This search asks which pressure gives CoRuSi4 (R-3m) a density of 5.503 g/cm³, with a tolerance of 0.030 g/cm³. The answer comes from a series of calculations with PET-OMat-S in UPET 0.3.1. Only 0, 5, 10, 15 and 20 GPa are available as settings for the runs, and any answer must be chosen from among them.

The first run is made at 0 GPa and gives a value of 5.361 g/cm³. With a value that is too low, we can use what physics tells us to pick the next setting. In this case pressure raises the density, which points toward 5 GPa, and that setting gives 5.523 g/cm³. That result is close enough to the target, 5.503 g/cm³, and the search ends after two runs.